The question is which of 11 crystals of space group R3m reaches a mean nearest-neighbour distance of 1.99 Å, to within 0.03 Å. Each candidate is calculated separately with PET-OMat-S+D3(BJ), using UPET 0.3.1.

The following table shows each candidate with its known mean atomic mass.

| candidate | mean atomic mass (u) |
|---|---|
| Zn2NCl | 45.05 |
| AlInCdO4 | 45.46 |
| ScAsTeSe2 | 81.08 |
| AlBN2 | 16.45 |
| CdS | 72.23 |
| Ga2TeS | 74.78 |
| NaNbS3 | 42.42 |
| Al2O3 | 20.39 |
| SnPbAs2 | 118.94 |
| Hf2BrN2Cl | 83.39 |
| InSbTe2Se | 114.15 |

The choice is guided by earlier results for crystals of space group R3m. In these, the crystals with a higher mean atomic mass mostly also have a larger mean nearest-neighbour distance. Candidate 1 is AlBN2, with a calculated mean nearest-neighbour distance of 1.64 Å. This is too low, so the next candidate should have a higher mean atomic mass. We take AlInCdO4, whose mean atomic mass is 45.46 u. It gives 2.00 Å. This result is within the tolerance, so this is the crystal being sought.